# Search among crystals of space group I-4 for a specified mean nearest-neighbour distance

The aim was to find which of 8 crystals of space group I-4 has a mean nearest-neighbour distance of 2.4469 Å to within 0.0300 Å. Candidates were calculated one after another with VASP at the MS-PBEl level. The table below summarizes the mean atomic mass of the candidates, which was known prior to the search.

| candidate | mean atomic mass (u) |
|---|---|
| YScV2O8 | 30 |
| AgPbBO4 | 56 |
| Cd2GeSnAs4 | 89 |
| Ga2CuAgSe4 | 78 |
| HfGe5N8 | 47 |
| AgSnBO4 | 43 |
| AgGeBO4 | 36 |
| AgSiBO4 | 30 |

For crystals of space group I-4, earlier results indicate that the mean nearest-neighbour distance is mostly larger when the mean atomic mass is higher. This relation was applied in selecting the candidates.

Initially, AgGeBO4 was calculated, and its mean nearest-neighbour distance was found to be 1.6540 Å. This result is too low, so a crystal with a higher mean atomic mass was chosen next: Ga2CuAgSe4, whose mean atomic mass is 78 u. It gave 2.4643 Å. Since this result lies within the tolerance, the search was concluded with this crystal.